You wanted to know at which share of Hg replaced by Pb HgS (zinc blende) has a volume per atom of 34.0 Å³, to within 0.5 Å³. I ran CAM-B3LYP in VASP 6.6.1 at several settings to find out. The setup allows runs at 0, 25, 50, 75 and 100 %, but not at any other setting.

The first run, at 0 %, gave 26.2 Å³. Because the starting run was at the edge of the settings and fell short, the candidates narrowed to one side. Running 50 % gave 31.1 Å³.

A straight line through the last two runs reaches the target at about 80 %. The nearest setting available is 75 %, which gave 33.8 Å³. Since that falls inside the tolerance, no further runs were needed. In total it took three runs.